**Finding the biaxial strain in the (100) plane at which NbP (I4_1md) reaches a target volume per atom**

Target: a volume per atom of 15.630 Å³ for NbP (I4_1md), with a tolerance of 0.010 Å³. We vary the biaxial strain in the (100) plane and calculate each case with PBEsol in VASP. The available runs are at 0, +0.5, +1 and +1.5 % only.

Starting from +1 %, we obtain 15.711 Å³.

So far the result is too high. The physics helps here: stretching a crystal usually gives it more volume. Following that, we run +0.5 % and obtain 15.624 Å³. That is within the tolerance, so the search stops here.